Finding the biaxial strain in the (11-20) plane that gives BaGaGeH (P3m1) a chosen density

Calculations with PET-OMat-S in UPET 0.3.1 are used to find the biaxial strain in the (11-20) plane at which the density of BaGaGeH (P3m1) comes to 5.069 g/cm³, within 0.020 g/cm³. Calculations can be run only at the settings 0, +1.5, +3 and +4.5 %, so the answer has to be taken from among these values.

Starting at 0 %, the calculation gives 5.355 g/cm³. It is known that stretching a crystal usually lowers its density. As the value obtained so far is too high, the search moves to +3 %, and the result there is 5.109 g/cm³.

The last step went the right way but not far enough, so the next run is at +4.5 %, further on. It gives 4.997 g/cm³. Between +3 % and +4.5 %, two neighbouring settings, the result passes the target of 5.069 g/cm³, yet neither run lands within the tolerance. The best available setting is +3 %, which gives 5.109 g/cm³. Joining the two results with a straight line suggests about +3.5 %.